Screening of crystals of space group Pm for a chosen density

This section looks among 14 crystals of space group Pm for one whose density lies within 0.200 g/cm³ of 6.501 g/cm³. Each candidate was calculated in turn with PBEsol in Quantum ESPRESSO. The search draws on the known mean atomic mass of each candidate, given in this table.

| candidate | mean atomic mass (u) |
|---|---|
| Ga2In2As3N | 76.0 |
| AgAu3Hg4Te4I4 | 157.4 |
| Sc3Al3B2N8 | 21.8 |
| FeCo2PtB4 | 51.5 |
| Ta2Nb2V2C5N | 60.3 |
| KNaH2O2 | 16.0 |
| Zr2SiGeO8 | 34.3 |
| GaIn2BN4 | 45.8 |
| Hg4TeSe2S | 140.0 |
| Ga2In2SbAsP2 | 78.5 |
| TiWMo2Ge8 | 83.7 |
| Ni4SiGe3 | 60.1 |
| ScZrCu2 | 65.8 |
| Y2GaAsN4 | 47.3 |

Earlier results show a tendency among crystals of space group Pm: a higher mean atomic mass mostly goes with a higher density. This served as a guide for the choice. I began with TiWMo2Ge8, which gave 8.862 g/cm³. As the result was above the target, the next candidate needed a lower mean atomic mass. GaIn2BN4, with 45.8 u, gave 6.555 g/cm³. The calculation for GaIn2BN4 gave 6.555 g/cm³, which meets the target of 6.501 g/cm³.